Take Ba2HfTiO6 (P4/mmm). Which biaxial strain in the (110) plane gives it a mean nearest-neighbour distance of 2.1348 Å, to within 0.0020 Å? We'll find out by running PBEsol in VASP. The choices are -3, -2, -1 and 0 %. Those are the only settings we can run.

At 0 %, the result is 2.1654 Å. That's our starting point.

Our value is too high. Because stretching a crystal usually moves its atoms apart, the next step is -2 %. It gives 2.1447 Å.

Draw a straight line through the last two runs. It hits the target at about -3.0 %. The nearest setting we can use is -3 %. There we get 2.1346 Å.

That is within the tolerance. We stop here.